**Searching crystals that contain oxygen for a wanted density**

We look for a density of 6.31 g/cm³, to within 0.20 g/cm³, among 12 crystals that contain oxygen, calculating the candidates one by one with PBEsol in the unnamed code.

For every candidate we already know the mean atomic mass, given in the following table.

```
candidate  structure  mean atomic mass (u)
ZnO         P4_2/mnm                  40.7
VPbO3           P4mm                  61.2
Ta2O5           Pmmm                  63.1
LuAlO3      P6_3/mmc                  50.0
LiCoO2        P6_3mc                  24.5
In2O3           Ia-3                  55.5
LuCrAsO       P4/nmm                  79.5
BaZrO3        I4/mcm                  55.3
CuO        rock salt                  39.8
Sr2CrOsO6        R-3                  51.3
ScHO2         P6_3mc                  19.5
LiTi2O4         Imm2                  23.8
```

Within crystals that contain oxygen, earlier results show the mean atomic masses and densities mostly rising together, with a higher mean atomic mass usually meaning a higher density. This is what guides our choice. Starting with LuCrAsO, we get 8.80 g/cm³. Too high, so we move to a lower mean atomic mass and try BaZrO3 (55.3 u). Its result is 6.30 g/cm³. This crystal meets the target of 6.31 g/cm³ within the tolerance, which ends the search after two runs.